Search among crystals that contain phosphorus for a target mean nearest-neighbour distance

The aim of this search is a mean nearest-neighbour distance of 1.8247 Å within 0.0300 Å among 11 crystals that contain phosphorus. The mean nearest-neighbour distance of each candidate was calculated individually with SevenNet-0 in SevenNet 0.13.0. I used the already known mean atomic masses of the candidates, collected in the following table.

```
candidate           mean atomic mass (u)
LiLaGeP2 (Pmmm)                       56
In6AsP5 (P-4m2)                       77
AlBPN (P3m1)                          21
Ga4As3P (P3m1)                        67
Al2SbP (P-4m2)                        52
NbMnP2 (P-3m1)                        52
Sc2P3H3O9 (P6_3/m)                    19
Cu6AsPO8 (P23)                        38
AlIn4Sb2P3 (Cm)                       82
LiCdPO4 (Pnma)                        31
CdSnP2 (P-4m2)                        73
```

In earlier results for crystals that contain phosphorus, the ones whose mean atomic mass is higher mostly have a mean nearest-neighbour distance that is larger. This trend, which I apply only within crystals that contain phosphorus, guided the choice.

Starting with Sc2P3H3O9, I obtain 1.5499 Å. Because this is too low, I picked LiCdPO4 next, with a higher mean atomic mass (31 u). The calculation yields 1.7387 Å. A straight line through the last two results puts the target at a mean atomic mass of about 36 u. Of the remaining candidates, Cu6AsPO8 comes nearest (38 u), and it gives 1.8349 Å. This crystal is therefore the one I was looking for.